The task is to find which of 14 crystals of space group P2_1/c has a minimum direct gap of 3.73 eV, within 0.10 eV. The minimum direct gap is computed with LDA in GPAW 26.7.0, one candidate at a time.

We already have the mean atomic mass for all candidates, as listed here.

```
candidate  mean atomic mass (u)
SiS2O6                     20.9
SiSe2                      62.0
Sr2ZnWO6                   52.0
RuAsS                      69.4
OsP4                       62.8
SrSnS2                     67.6
LaTaO4                     64.0
BaSnS2                     80.0
SiSe2O6                    31.3
PdPtSe2S2                  87.3
ZrHfO4                     55.6
La2HfPbO6                  76.0
SiTe2O6                    42.1
ZrO2                       41.1
```

Among crystals of space group P2_1/c, a higher mean atomic mass has mostly gone with a smaller minimum direct gap in earlier results, and this guides which candidate to try next.

The calculation for LaTaO4, our first candidate, returns 3.53 eV.

Since the value is too low, the next choice is SiSe2, whose mean atomic mass of 62.0 u is lower. It yields 1.99 eV.

With SiSe2, the value moved further from the target, which the rule of thumb did not predict. Mean atomic mass alone is not enough, so we keep searching. To bring the value up toward the target, we try a lower mean atomic mass. ZrO2, at 41.1 u, gives 3.65 eV.

This crystal falls within the tolerance of the target, so the search ends with it.